Our aim is to tune the strain along [1-100] under uniaxial stress until the minimum direct gap of Al2InAs2P (P3m1) equals 0.77 eV within 0.01 eV, with every step computed using WC in GPAW. Before these calculations, the crystal structures had been relaxed with a different method, namely PBEsol. The settings available for the runs are limited to -2.25, -1.5, -0.75 and 0 %.

The first run, at 0 %, gives 0.89 eV. An extreme setting was used for the first run, and the value it produced is too high. This leaves settings on one side only, and the natural next step is -1.5 %. That run gives 0.81 eV. A straight line through the last two runs reaches the target at about -2.25 %. The nearest available setting is -2.25 %, and there the result is 0.77 eV. The result is close enough to the target value of 0.77 eV to fall within the tolerance, and the search is complete after three runs.